This search looks for an electron affinity of 3.0 eV, within 0.1 eV, among 8 films with (11-20) faces, calculating one candidate at a time with PBEsol in GPAW 26.7.0.

From earlier calculations, the candidates have the following band gaps:

| candidate | crystal structure | film | band gap (eV) |
|---|---|---|---|
| Si2Ge3Sn(11-20) | P3m1 | 4.0 Å, H-capped | 1.962 |
| ScInPN(11-20) | R3m | 7.5 Å | 1.276 |
| Li2S(11-20) | P6_3/mmc | 5.8 Å | 2.961 |
| BaSrPI(11-20) | R3m | 4.6 Å | 1.394 |
| TiSiC2(11-20) | P3m1 | 9.7 Å | 0.953 |
| MgSnN2(11-20) | P3m1 | 6.8 Å | 0.460 |
| Al3Sb2As(11-20) | P3m1 | 4.2 Å | 1.531 |
| ScCuS2(11-20) | P3m1 | 9.3 Å | 1.014 |

For films with (11-20) faces, earlier results show band gap and electron affinity mostly moving in opposite directions. A larger band gap therefore points to a smaller electron affinity.

Candidate one is Al3Sb2As(11-20), at 3.8 eV.

Too high, so the search moves to a larger band gap and takes Si2Ge3Sn(11-20) (1.962 eV), which yields 3.0 eV.

This crystal is the one sought, and the search ends.